**Step by step: choosing the biaxial strain in the (0001) plane for a wanted strain normal to the plane in ScAu2BiO4 (P-3m1)**

For ScAu2BiO4 (P-3m1), we looked for the biaxial strain in the (0001) plane at which the strain normal to the plane was 1.2 %, give or take 0.1 %. We ran r2SCAN in GPAW at one setting after another. We could only run calculations at -1.5, -0.75, +0.75 and +1.5 %, so we limited the search to these settings.

Our first run was at +0.75 %. It gave -0.6 %. We were too low at this stage. Since a crystal that is stretched in a plane usually gets thinner across it, we moved to -0.75 %, on the side that should correct this. That run gave 0.6 %. The last two runs defined a straight line, which met the target at about -1.50 %. We chose -1.5 % as the nearest setting, and it gave 1.1 %. Since this was close enough to the target of 1.2 %, no further runs were needed.